At what biaxial strain in the (100) plane does the minimum direct gap of ScAl2InN4 (Pm) reach 2.191 eV, to within 0.007 eV? We answer this with calculations using PBEsol in GPAW 26.7.0. Only the settings 0, +0.5, +1 and +1.5 % are open to calculation, and no values in between can be tried.

Starting at +0.5 %, we find 2.227 eV. Too high, then. One point says nothing about direction, so we add a run at 0 % and obtain 2.230 eV. The last step went the wrong way, so we turn to +1 %, on the other side. This gives 2.193 eV. This result lies within the tolerance, which completes the search.